## A search of crystals of space group Cmcm by minimum optical phonon frequency

The question is which of 14 crystals of space group Cmcm has a minimum optical phonon frequency of 44 cm⁻¹, within 6 cm⁻¹. I calculated the minimum optical phonon frequency for one candidate at a time, with HSE06 in the unnamed code.

This table lists the known mean atomic mass of every candidate.

| candidate | mean atomic mass (u) |
|---|---|
| NbSi2 | 49.7 |
| ZrCu2 | 72.8 |
| NbV2C | 51.7 |
| MoSi2 | 50.7 |
| ZrPb2 | 168.5 |
| MgSiO3 | 20.1 |
| ZrGe2 | 78.8 |
| TiV2C | 40.4 |
| Ti3Ru | 61.2 |
| MoB | 53.4 |
| VB | 30.9 |
| Ti2V | 48.9 |
| VSi2 | 35.7 |
| TiSi2 | 34.7 |

Earlier results for crystals of space group Cmcm show that those with a higher mean atomic mass mostly have a lower minimum optical phonon frequency. I used that to choose among the candidates. I started with MgSiO3, which gives 201 cm⁻¹. The value is too high. Next came ZrGe2, with a higher mean atomic mass of 78.8 u. That gives 103 cm⁻¹. The result is above the target. I moved to a crystal with a higher mean atomic mass, ZrPb2 with 168.5 u. It comes out at 44 cm⁻¹. That matches the target of 44 cm⁻¹. The search ends with this crystal, after three runs.